Our candidates are 10 crystals of space group R32. The goal is a minimum direct gap of 1.32 eV, within 0.10 eV. Each calculation uses PBE in the unnamed plane-wave code and covers one crystal.

First, the mean nearest-neighbour distance of every candidate. Earlier calculations give these values:

| candidate | mean nearest-neighbour distance (Å) |
|---|---|
| YTlO3 | 2.2452 |
| AlInO3 | 1.9908 |
| LuAlO3 | 2.0123 |
| YGaO3 | 2.0878 |
| YAlO3 | 2.0254 |
| SrTi2SnO6 | 2.0986 |
| BaLa2TiO6 | 2.1128 |
| RbLiTa2O6 | 2.1347 |
| YInO3 | 2.1999 |
| ScAlO3 | 1.9714 |

Earlier results give us a rule of thumb for crystals of space group R32. When the mean nearest-neighbour distance is larger, the minimum direct gap is mostly smaller. This guides which candidate we try.

Our first calculation is for YGaO3. It gives 3.19 eV. The result is too high. We move to a larger mean nearest-neighbour distance and take YTlO3 (2.2452 Å). It gives 1.28 eV. This is the crystal we were looking for.